The pressure at which the maximum zone-centre phonon frequency without LO shift of TaAlO4 (Cmmm) reaches 890.2 cm⁻¹, within 2.0 cm⁻¹, was sought by calculations at the PBEsol level with SIESTA 5.4.2. Only the settings 0, 3, 6 and 9 GPa can be used for the runs.

The first run, at 6 GPa, gave 877.1 cm⁻¹. With the value below the target and only one run available, a second point was required. At 3 GPa, 861.5 cm⁻¹ was obtained. A straight line through the last two runs reaches the target at about 8.5 GPa. The nearest available setting, 9 GPa, was used next and gave 889.7 cm⁻¹. This lies within the tolerance, and the search is ended.